At which biaxial strain in the (10-10) plane the mean nearest-neighbour distance of GaAlSb2 (P3m1) reaches 2.6483 Å, within 0.0010 Å, is determined below by a series of PBEsol calculations in the unnamed plane-wave code. The available runs are restricted to the settings -1.5, -1, -0.5 and 0 %.

The search starts at 0 %, where the result is 2.6519 Å.

The last value was too high. Because stretching a crystal usually moves its atoms apart, the search continued at -1 %, where the value is 2.6369 Å.

Since the results at -1 % and 0 % bracket the target, -0.5 %, which lies between them, is chosen next. It yields 2.6444 Å.

No available setting reproduces the target of 2.6483 Å within the tolerance. It lies between the results for the neighbouring settings -0.5 % and 0 %, of which 0 % is closer, with 2.6519 Å. Linear interpolation between the two gives about -0.24 %.

All calculations are collected in the following table, in order of execution.

```
strain (%)  mean nearest-neighbour distance (Å)
0                                        2.6519
-1                                       2.6369
-0.5                                     2.6444
```